### Biaxial strain in the (110) plane needed for the target Fermi velocity of NaTl (Fd-3m)

We look for the biaxial strain in the (110) plane at which NaTl (Fd-3m) has a Fermi velocity of 6.431 ×10⁵ m/s, within 0.020 ×10⁵ m/s. All runs use PBE in VASP 6.6.1. At present, runs can be done only at 0, +1, +2 and +3 %.

The first result, at 0 %, is 6.661 ×10⁵ m/s.

Result of the first run: too high, at the end of the range of settings. The search therefore continues on the one remaining side, with +1 %, which gives 6.545 ×10⁵ m/s.

A straight line through the last two runs reaches the target at about +2.0 %. The nearest available setting, +2 %, gives 6.437 ×10⁵ m/s.

This is within tolerance of the target, so the search ends.